We want the lattice parameter a of Cu5W (P6_322) to be 4.4190 Å, give or take 0.0040 Å. The setting we change is the pressure. Each run is an r2SCAN calculation in GPAW 26.7.0. Keep the available settings in mind. They are 0, 3, 6, 9 and 12 GPa, and nothing in between.

The first run, at 12 GPa, gives 4.3995 Å. With the value too low, we look to what we know: pressure usually shortens the lattice parameters. This points to 6 GPa, which gives 4.4360 Å.

Using a straight line through the last two runs, we expect the target near 8.8 GPa. The closest setting is 9 GPa, and it gives 4.4172 Å. The search ends here, after three runs, since this result meets the target within the tolerance.